The task is to find, among 12 crystals that contain indium, one whose density is 4.82 g/cm³ to within 0.09 g/cm³. Each candidate is calculated in turn with LDA in GPAW.

To guide the search we use the mean atomic mass, already known for each candidate and listed below.

| candidate | mean atomic mass (u) |
|---|---|
| In5CuSe8 (F-43m) | 91 |
| InAuTe2 (P3m1) | 142 |
| GaInSeS (R3m) | 74 |
| Ga2InAs3 (P3m1) | 80 |
| GaInS3 (R3c) | 56 |
| NaInSe2 (R-3m) | 74 |
| ScInN2 (P3m1) | 47 |
| Ga3InSb4 (P-4m2) | 101 |
| ScInN2 (P-4m2) | 47 |
| ScInPd2 (Heusler) | 93 |
| InAs (wurtzite) | 95 |
| AlIn2Sb3 (P3m1) | 104 |

The search is guided by a trend seen in earlier results for crystals that contain indium, where a higher mean atomic mass mostly goes with a higher density.

1. We start with In5CuSe8. Its density is 6.21 g/cm³.
2. The result is above the target, so the next candidate should have a lower mean atomic mass. We take GaInS3, whose mean atomic mass is 56 u, and get 4.81 g/cm³.

That is within the tolerance, so this crystal is the one we wanted.